Using UPET with PET-OMat-S, I looked for the share of As replaced by Sb at which the density of Al2Ga3As4P (Cm) came to 4.58 g/cm³, allowing a deviation of 0.02 g/cm³. I was limited to runs at 0, 25, 50, 75 and 100 %, so no intermediate settings were tried.

The starting point was 100 %, and the run there gave 4.62 g/cm³.

The result from the first run, made at an end setting, was too high. Because no setting existed past that end, the search could only continue in one direction, and 50 % gave 4.48 g/cm³.

A linear estimate from the previous two points gave about 86 %. I ran the nearest available setting, 75 %, which gave 4.57 g/cm³.

Since that was close enough to 4.58 g/cm³, no further runs were needed.